Finding the share of Se replaced by S that gives MoTeSe (single layer) a chosen lattice parameter a

The aim here is to find the share of Se replaced by S that gives MoTeSe (single layer) a lattice parameter a of 3.4087 Å, within 0.0040 Å. All runs use Stillinger-Weber, in LAMMPS 22 Jul 2025. The calculations cover only the settings 0, 25, 50, 75 and 100 %.

A first run is made at 100 %. The result is 3.3696 Å. Too low a result at the end of the range leaves only one direction open. The first run gave such a result. The next run therefore uses 75 %. It yields 3.3871 Å.

By a linear estimate from the last two runs, the target lies at about 44 %. The next run is at 50 %, the closest setting. It gives 3.4062 Å. This is within the tolerance. The search ends here.